Target: a volume per atom of 22.67 Å³ ± 0.02 Å³ for AlGa2InP4 (Pm), by adjusting the biaxial strain in the (010) plane. Calculations: PBE, VASP. The calculations can be run at 0, +0.5, +1 and +1.5 % and at no other settings.

We start at 0 % and obtain 22.18 Å³. So far the result is too low. It is known that stretching a crystal usually gives it more volume, so +1 % is the next setting to try. It gives 22.51 Å³. A linear estimate from the last two points puts the target near +1.48 %. We run at +1.5 %, the closest setting, and get 22.67 Å³. This meets the target of 22.67 Å³ within tolerance, and the search ends after three runs in total.

The table below lists all runs described above, in the order in which they were made.

```
strain (%)	volume per atom (Å³)
0	22.18
1	22.51
1.5	22.67
```